This exercise finds the share of Ga replaced by Tl giving Ga5In3C6 (Pm) a lattice parameter c of 10.484 Å, within 0.050 Å. All runs are PET-MAD-S 1.6 calculations in UPET. The choice of settings is limited to 0, 20, 60, 80 and 100 %.

The search begins at 100 %, with a result of 10.653 Å. The first result, taken at an end of the range, was too high. This leaves only one direction open. Running with 80 % gives 10.493 Å. This falls within the tolerance. The search is complete after two runs.